The task is to find the biaxial strain in the (0001) plane at which In4Te2SeS (P3m1) has a density of 5.469 g/cm³, within 0.020 g/cm³. The runs use PBE+D3(BJ) in VASP 6.6.1. Results can be obtained for -4.5, -3, -1.5 and 0 %, and for no other settings.

The first run, at 0 %, gives 5.425 g/cm³. Known from physics: stretching a crystal usually lowers its density. With the current value too low, the search moves to -3 % and obtains 5.659 g/cm³.

With the target between the results at -3 % and 0 %, a setting in between, -1.5 %, gives 5.536 g/cm³. Conclusion: no setting meets the target. -1.5 % and 0 % are neighbours, and the target of 5.469 g/cm³ falls between their results without either coming within the tolerance. Closest is 0 % at 5.425 g/cm³, and linear interpolation puts the target near -0.6 %.